## Screening of crystals that contain sulfur for a target maximum zone-centre phonon frequency without LO shift

The question addressed is which of 12 crystals that contain sulfur has a maximum zone-centre phonon frequency without LO shift of 317.8 cm⁻¹, within 9.0 cm⁻¹. The maximum zone-centre phonon frequency without LO shift is calculated one candidate at a time with MACE-MPA-0+D3(BJ) in MACE. Earlier calculations provide the volume per atom of every candidate, as shown below.

| candidate | structure | volume per atom (Å³) |
|---|---|---|
| Ga4Se3S | P3m1 | 24.20 |
| MgHg2PbS4 | P3m1 | 27.05 |
| HfS2 | CdI2 type | 21.59 |
| Mo2SeS3 | P3m1 | 18.32 |
| BiSbTe2S | C2/m | 30.14 |
| ZrSeS | P3m1 | 23.35 |
| MoSeS | P-3m1 | 19.02 |
| MgAl2Se2S2 | R-3m | 22.18 |
| NaLiTaNbS6 | R3 | 19.84 |
| WMoTeS3 | Pmn2_1 | 19.67 |
| Al4Se3S | P3m1 | 23.70 |
| In6Te2Se3S | Cm | 31.43 |

In choosing candidates, use is made of earlier results for crystals that contain sulfur, in which a lower maximum zone-centre phonon frequency without LO shift was mostly found where the volume per atom was larger.

1. A first calculation was made for MoSeS, giving 424.7 cm⁻¹.
2. Since the result was too high, Al4Se3S was chosen next for its larger volume per atom of 23.70 Å³. A value of 433.9 cm⁻¹ was obtained.
3. With Al4Se3S, the result moved in the wrong direction, contrary to the rule of thumb. The volume per atom alone is evidently not decisive, and the search was carried on. Since the result was too high, BiSbTe2S was chosen next for its larger volume per atom of 30.14 Å³. A value of 231.2 cm⁻¹ was obtained.
4. A straight line through the last two results puts the target at a volume per atom of about 27.39 Å³. Of the remaining candidates, MgHg2PbS4 comes nearest (27.05 Å³), and it gave 319.4 cm⁻¹.

This crystal is therefore taken to be the one sought, and the search is concluded after four runs.